# Finding the shear strain between [010] and [100] that gives Ge3SnTeSe3 (Pm) a desired effective electron mass

The aim here is to find the shear strain between [010] and [100] at which Ge3SnTeSe3 (Pm) has an effective electron mass of 0.302 mₑ to within 0.040 mₑ. We address this with LDA in GPAW with local orbitals. All structures were taken from an earlier relaxation with r2SCAN+rVV10. Runs are available at 0, +1.12, +2.25 and +3.38 % and at no other settings.

Our first calculation was done at 0 %. It yields 0.414 mₑ.

Because the first run was already at a limit of the range and came out too high, the remaining choices all fall on one side. +1.12 % was next in line and produced 0.404 mₑ.

We are closer now but not there yet, so we went on to +3.38 % and found 0.221 mₑ.

Following a straight line through the two most recent runs, we expect the target around +2.4 %. At +2.25 %, the nearest available setting, we obtain 0.222 mₑ.

The target of 0.302 mₑ is bracketed by the results for +1.12 % and +2.25 %, adjacent settings, but both miss the tolerance. The best available choice is +2.25 %, giving 0.222 mₑ. Drawing a straight line between the two results, the target would be reached at about +1.8 %.